We sought the pressure at which the mean nearest-neighbour distance of GaN (zinc blende) reaches 1.958 Å, within 0.001 Å, using PET-OMat-S calculations in UPET. Only the settings 0, 1.5, 3 and 4.5 GPa are accessible in the present set of runs.

A first calculation at 0 GPa results in 1.969 Å.

At this stage the result was too high. It is known that pressure usually brings the atoms closer together, so 1.5 GPa was chosen next, giving 1.963 Å.

A straight line through the last two runs reaches the target at about 2.8 GPa. The nearest available setting, 3 GPa, gives 1.958 Å.

Since this result is within the tolerance, no further runs were needed. In total, the search took three runs.